We need the pressure that brings the mean nearest-neighbour distance of CuAg2Sn (P-6m2) to 2.752 Å, within 0.004 Å. Runs are made with PET-MAD-S 1.6 in UPET. Results can be obtained only for 0, 4, 8 and 12 GPa.

First run, at 0 GPa: 2.788 Å. Current result: too high. From physics, pressure usually brings the atoms closer together. So the search moves to 4 GPa. Result: 2.752 Å. This falls within the tolerance, and the search is done.